Using PET-OMAD-S+D3(BJ) in UPET 0.3.1, I looked for the biaxial strain in the (010) plane at which the density of Si3Ge3N8 (Cc) equals 4.29 g/cm³ to within 0.01 g/cm³. I could only run the calculations at 0, +1, +2 and +3 %, so the answer has to come from those settings.

My first run, at +2 %, gives 4.24 g/cm³.

So far the value was too low. It is well established that stretching a crystal usually lowers its density, so the next setting to try was +1 %, and it gave 4.29 g/cm³.

This is within the tolerance, so the search is over.